Finding a target lattice parameter b among crystals of space group P-1 that contain sulfur

We look for a lattice parameter b of 6.701 Å, within 0.090 Å, among 11 crystals of space group P-1 that contain sulfur. Each candidate is calculated in turn with MACE-MPA-0+D3(BJ) in MACE. Each candidate's mean atomic mass is known beforehand:

```
candidate    mean atomic mass (u)
Re3S4Cl                        90
In2SeS                         85
H5C9SClO                       12
HgSbS3                         84
Sn3Se2S4                       71
As2S3                          49
NaLiY2S4                       42
MnReS4                         62
Hf4TiSnS12                     70
P2H2C9S2Cl2                    18
Sn2SeS3                        69
```

The choice is guided by a trend seen earlier for crystals of space group P-1 that contain sulfur. Those with a higher mean atomic mass mostly show a smaller lattice parameter b.

Candidate 1 is Re3S4Cl. The calculation gives 6.417 Å. The value falls short, so the next choice is In2SeS, with a lower mean atomic mass of 85 u. It comes out at 5.990 Å. Contrary to the rule of thumb, In2SeS lands further from the target. The mean atomic mass is clearly not all that counts. We continue. Since the value lies below the target, we take Hf4TiSnS12, whose mean atomic mass is lower at 70 u. Its result is 6.752 Å. This crystal is the one that was looked for, so the search stops here.